## Selecting crystals that contain gallium by their band gap: a worked example

We search 11 crystals that contain gallium for one with a band gap of 1.73 eV, within 0.07 eV. One candidate at a time is calculated with r2SCAN in VASP 6.6.1. The structures used here are not relaxed with the same method. They were relaxed earlier with PBEsol.

We already know the mean atomic mass of each candidate. These values are listed here.

```
candidate    structure  mean atomic mass (u)
AlGa2As2P        I-4m2                  57.9
BaGa2As2        P2_1/c                  85.3
YGaN2           Pmc2_1                  46.7
YZnGaO4            R3m                  41.1
ScGaN2          P4/mmm                  35.7
GaIn2Sb3          P3m1                 110.8
GaIn2Te2Se        P3m1                 105.6
TiGaNi2        Heusler                  58.7
Ga2InP3         C222_1                  57.9
AlGaIn2Se4          Pm                  80.3
Ga3In2TlSb6       Pmm2                 114.5
```

The choice is guided by earlier results for crystals that contain gallium. In these, the crystals with a higher mean atomic mass mostly have a smaller band gap. The first candidate is GaIn2Te2Se. Its band gap comes out as 0.00 eV. The result is below the target. The next choice is a crystal with a lower mean atomic mass: AlGa2As2P, at 57.9 u. It gives 1.77 eV. This matches the target of 1.73 eV within the tolerance, so this crystal is the one we are looking for.